The question is at which thickness of a hydrogen-capped film with (11-20) faces the ionisation energy of Si3Ge (R3m) reaches 4.813 eV, within 0.010 eV. I answer it with PBE calculations in CP2K 2026.2. These values use structures that I first relax with PBEsol. Keep in mind that the setup allows 5.8, 7.8, 9.7 and 11.6 Å and nothing else.

At 9.7 Å, the first run comes out at 4.633 eV.

The value lies below the target. To find the direction, I add a run at 5.8 Å, which gives 4.814 eV.

That result is close enough to 4.813 eV, and the search ends after two runs.